Our goal here is a density of 5.332 g/cm³ for GaInSe2 (P-6m2), within 0.010 g/cm³. We vary the biaxial strain in the (0001) plane and calculate each setting with r2SCAN+D3(BJ) in VASP. The settings we can actually compute are -1.6, -0.8, 0, +0.8 and +1.6 %, and that is the full list.

Our first try is at 0 %, and it comes out at 5.263 g/cm³.
Right now we are too low. Here the physics helps: stretching a crystal usually lowers its density. That points us to -1.6 %, which gives 5.392 g/cm³.
The linear estimate from the last two runs puts the target at about -0.86 %. So we go to -0.8 %, the nearest setting we have, which gives 5.327 g/cm³.
That is within the tolerance, so we stop here after three runs.